Which of 11 crystals of three elements has an elastic constant C33 of 68.93 GPa, within 4.00 GPa? We calculate the elastic constant C33 with r2SCAN+D4 in VASP, one candidate at a time. Here are the values of volume per atom for the candidates, known from earlier calculations.

| candidate | volume per atom (Å³) |
|---|---|
| CsCdSb (P4/nmm) | 36.508 |
| KCdSb (P4/nmm) | 31.674 |
| MgHgTe2 (P3m1) | 34.237 |
| GaAlAs2 (P3m1) | 22.573 |
| In2AsP (R-3m) | 21.601 |
| MgHgSe2 (P3m1) | 27.615 |
| K4SeS (R-3m) | 35.481 |
| K2IBr (P4/mmm) | 34.955 |
| GaAlSb2 (P3m1) | 28.869 |
| Mg4Te3Se (P3m1) | 31.396 |
| CdH2O2 (P-3m1) | 9.794 |

When choosing among crystals of three elements, it helps that a larger volume per atom has mostly gone with a lower elastic constant C33 in earlier results for such crystals. We let this guide the search.

1. First up is MgHgSe2. Its elastic constant C33 is 81.36 GPa.
2. Too high. The next candidate should have a larger volume per atom, so we pick Mg4Te3Se, with 31.396 Å³, and get 66.40 GPa.

That makes this crystal the one we wanted, and the search is done.